Among 11 crystals of four elements, we looked for a minimum direct gap of 3.426 eV, within 0.050 eV. The minimum direct gap was computed with revPBE+D3(BJ) in Quantum ESPRESSO for one candidate at a time. Structural relaxation had been done with PBE+D3(BJ) before these calculations. The mean atomic mass of each candidate is known and given in the table.

\begin{tabular}{lrr}
\hline
candidate & structure & mean atomic mass (u) \\
\hline
MgPbSeS & P3m1 & 85.63 \\
MgZnH4O4 & P2/m & 15.77 \\
Ga3InSe3S & P3m1 & 74.12 \\
AgSbH4O4 & P2/m & 29.77 \\
MgZnAsI & P3m1 & 72.88 \\
GaIn3Se2S2 & P3m1 & 79.53 \\
CdPbSeS & P3m1 & 107.66 \\
ZnCdAsI & P3m1 & 94.90 \\
ZnBeTeSe & Pmm2 & 70.24 \\
InBi3Se3S3 & R3m & 107.49 \\
AgBiH4O4 & P2/m & 38.49 \\
\hline
\end{tabular}

We guided the choice by a trend seen in earlier results for crystals of four elements. Those with a higher mean atomic mass mostly show a smaller minimum direct gap. CdPbSeS was calculated first. It gives 0.334 eV. The value is too low. The next candidate, MgZnH4O4, has a lower mean atomic mass of 15.77 u and gives 3.426 eV. This crystal meets the target of 3.426 eV, and the search ends.